At which strain along [001] under uniaxial stress does the transverse strain of Si3Ge3Sn4 (Imm2) come to 0.45 %, within 0.04 %? The following runs with PBE in VASP settle this. In this workflow the setting can take the values -1.5, -0.75, +0.75 and +1.5 % and nothing in between.

At +0.75 %, the first calculation gives -0.22 %. So far the result is too low, and a crystal that is stretched in one direction usually shrinks across it. The search therefore moves to -1.5 %, on the side that corrects this, and obtains 0.46 %. The result is within the tolerance, which ends the search. An interpolation between the runs puts the exact value of 0.45 % at about -1.467 %.